Goal: among 13 films that contain indium, one with a work function of 4.350 eV, within 0.030 eV. Candidates run one by one with PBEsol in GPAW.

Mean nearest-neighbour distance for each candidate, from earlier calculations:

| candidate | crystal structure | film | mean nearest-neighbour distance (Å) |
|---|---|---|---|
| InFe2Sb(100) | P2_1 | 5.0 Å | 2.47 |
| Ca2In(010) | Pnma | 8.0 Å | 3.19 |
| InAu(110) | – | 10 Å, Au at the surface | 2.74 |
| Al2In(11-20) | CdI2 type | 4.5 Å | 2.91 |
| Sc2In(10-10) | P6_3/mmc | 8.6 Å | 2.92 |
| InPbTe2(110) | P4/mmm | 6.3 Å | 3.00 |
| Al3InAs4(100) | I4/mmm | 13.4 Å | 2.59 |
| In2Fe3Rh5(110) | – | 10 Å, In at the surface | 2.55 |
| InTe(001) | rock salt | 18.5 Å | 3.04 |
| Ti3In(0001) | P6_3/mmc | 7.1 Å | 2.85 |
| In4Cu(110) | Ccce | 5.4 Å | 2.64 |
| InCuAgSn(11-20) | P3m1 | 8.5 Å | 2.62 |
| In2Ag2Sb(0001) | – | 12 Å, Sb at the surface | 2.82 |

For films that contain indium, earlier results link a larger mean nearest-neighbour distance mostly to a smaller work function, which guides the next choice.

Beginning with Al3InAs4(100), the result is 4.581 eV. To bring the result down, InAu(110) was tried, having a larger mean nearest-neighbour distance of 2.74 Å. It gives 4.743 eV. The result for InAu(110) goes the wrong way. Mean nearest-neighbour distance does not decide everything. Search goes on. To bring the result down, InPbTe2(110) was tried, having a larger mean nearest-neighbour distance of 3.00 Å. It gives 4.233 eV. The last two results, joined by a straight line, reach the target at a mean nearest-neighbour distance of approximately 2.94 Å. The next candidate is therefore Sc2In(10-10) (2.92 Å), giving 3.778 eV. With Sc2In(10-10) the result moved away from the target. So mean nearest-neighbour distance is not all that counts, and the search continues. Next, with a smaller mean nearest-neighbour distance: In2Ag2Sb(0001) (2.82 Å), giving 4.338 eV. That meets the target. The search ends with this crystal after five runs.